Picking a crystal with a given longitudinal speed of sound from crystals that contain silicon

Using MACE-MPA-0 in MACE 0.3.16, we calculate the longitudinal speed of sound of 13 crystals that contain silicon one by one until one comes within 0.090 km/s of 5.043 km/s. The table below lists the mean nearest-neighbour distance for each candidate, as found in earlier calculations.

\begin{tabular}{lrr}
\hline
candidate & structure & mean nearest-neighbour distance (Å) \\
\hline
SiGe7Sn2C10 & C2 & 2.0017 \\
Co5Pt3SiGe3 & P3m1 & 2.4178 \\
Mg2SiSnO6 & Cc & 1.8396 \\
Cu4SiP10 & R3m & 2.2327 \\
HfCoSi2Ge2 & R3m & 2.4032 \\
SiGeSN2 & Cm & 1.8482 \\
Ga2SiO5 & Pnma & 1.7219 \\
Ta5SiC6 & P31m & 2.0326 \\
Si2GeSnPbC3 & Pm & 2.0384 \\
Ti2W3Si4 & C2/m & 2.5891 \\
SiC3 & P-4m2 & 1.6949 \\
Zr10SiSb6As & P-31m & 2.8415 \\
WMoSi2Ge2 & P4/mmm & 2.6391 \\
\hline
\end{tabular}

For crystals that contain silicon, earlier results suggest that the mean nearest-neighbour distance and the longitudinal speed of sound tend to move in opposite directions: a larger mean nearest-neighbour distance mostly means a lower longitudinal speed of sound. That guides which candidate to try.

1. Our first calculation is for Ta5SiC6. The result is 5.186 km/s.
2. To bring the value down, we choose a crystal with a larger mean nearest-neighbour distance, namely Si2GeSnPbC3 (2.0384 Å). The result is 5.005 km/s.

The result falls inside the tolerance, so this crystal is the one we were after.